Search among crystals that contain iodine for a prescribed effective hole mass

The search covers 13 crystals that contain iodine, with the aim of finding an effective hole mass of 0.410 mₑ (tolerance 0.040 mₑ). Candidates were calculated one after another with LDA in GPAW.

The band gap of each candidate, taken from earlier calculations, is listed below.

```
candidate                  band gap (eV)
K4I2BrCl (Cm)                        3.8
K4I2BrCl (P2_1/m)                    3.8
ScAgI4 (P2/m)                        0.6
BaI2 (Pnma)                          2.9
InI (Cmcm)                           0.7
Be2AsI (P3m1)                        1.1
Cu2HgI4 (P-42m)                      0.4
CsPbI3 (cubic perovskite)            0.9
Ca4SiIBr3 (P-43m)                    0.4
InTl2I3 (Cmmm)                       0.6
Cs4GeSnPb2I12 (Pm)                   1.8
HfPI (P3m1)                          1.3
Cs2ICl (R-3m)                        3.8
```

For crystals that contain iodine, earlier results indicate that the effective hole mass tends to be larger when the band gap is larger. This was used to select the next candidate.

The calculation for InTl2I3, taken first, yields 0.264 mₑ. Since the value falls short of the target, Be2AsI was taken next because of its larger band gap of 1.1 eV. The result is 0.411 mₑ. This crystal meets the criterion, and the search stops here.